For In4Se3S (Cm) we search for the biaxial strain in the (100) plane that gives a strain normal to the plane of 2.240 % within 0.200 %. Each run is a PBE+D3(BJ) calculation in SIESTA 5.4.2. The setup allows runs at -3, -1.5, +1.5 and +3 % and at nothing in between.

The first run, at −1.5 %, gives 1.232 %.

Our last value was too low, and since a crystal that is stretched in a plane usually gets thinner across it, we know where to look next. The run at −3 % gives 2.345 %.

That is within the tolerance, so the search ends here.